This problem asks for the biaxial strain in the (001) plane that brings the density of Mg4HfTiO8 (P222_1) to 4.76 g/cm³, within 0.01 g/cm³. Each run is a PBEsol calculation in VASP. The settings for which runs can be made are limited to 0, +0.8, +1.6 and +2.4 %. Values between or beyond these cannot be calculated.

The search begins at +1.6 %, where the result is 4.74 g/cm³.

With the value too low, the choice of the next setting follows from physics: stretching a crystal usually lowers its density. The run at +0.8 % gives 4.77 g/cm³.

This result is acceptable within the tolerance, which ends the search.

If interpolated between the runs, the setting for exactly 4.76 g/cm³ is about +1.067 %.